**Dependence of the electron mean free path at 300 K of Ti2Ga (P6_3/mmc) on biaxial strain in the (0001) plane**

For Ti2Ga (P6_3/mmc), the biaxial strain in the (0001) plane that gives an electron mean free path at 300 K of 2.61 nm within 0.05 nm is determined with PBEsol, using the unnamed plane-wave code. No settings other than -4.5, -3, -1.5 and 0 % can be used for runs.

The search is started at -4.5 %, where 2.82 nm is obtained. The first run was made at one end of the available settings, and its value was too high. Only settings on one side remain, so -3 % was run next. It gave 2.58 nm.

The result is close enough to 2.61 nm, so the search is ended. In total, two runs were made. For exactly 2.61 nm, interpolation between the runs indicates a setting of about -3.19 %.